At which share of Ti replaced by Cr does the net spin moment per atom of Ti2CuS4 (spinel) come to 0.423 μB, within 0.030 μB? This is determined here by calculations with PBEsol, carried out in GPAW. Runs can be performed at 25, 50, 75 and 100 %, and at no settings in between.

At 75 %, the first calculation gives a value of 0.568 μB. The result exceeds the target, and one run is not enough to tell which way to go. At 25 %, the second run yields 0.189 μB. According to a straight line through the previous two runs, the target lies at about 56 %. At 50 %, the setting closest to this, the calculation gives 0.414 μB. The value is close enough to the target, and the search ends after three runs.